# The biaxial strain in the (001) plane at which SiO2 (C222_1) reaches a chosen density

Using r2SCAN in GPAW, I searched for the biaxial strain in the (001) plane at which the density of SiO2 (C222_1) equals 2.28 g/cm³, within a tolerance of 0.01 g/cm³. Please keep in mind that the runs are restricted to -2, -1, 0, +1 and +2 %.

The starting point was 0 %, where the result was 2.23 g/cm³. With the result too low, I relied on the fact that stretching a crystal usually lowers its density. That points towards -1 %, which gave 2.28 g/cm³. As this is within the tolerance, no further runs were needed. The search took two runs in total.